## Finding the biaxial strain in the (100) plane that gives TaW (Cmme) its target mean nearest-neighbour distance

This search fixes the biaxial strain in the (100) plane for which TaW (Cmme) reaches a mean nearest-neighbour distance of 2.739 Å, give or take 0.001 Å. Calculations: PET-OMAD-S, UPET. The setup allows runs at -1, -0.5, 0, +0.5 and +1 % and at no other settings.

At 0 % the calculation returns 2.741 Å.

The current value is too high. Because stretching a crystal usually moves its atoms apart, the search continues with −1 % and gets 2.736 Å.

Drawing a straight line through the last two points puts the target near −0.40 %. At −0.5 %, the nearest option, we obtain 2.739 Å.

That is within the tolerance. The search takes three runs in total.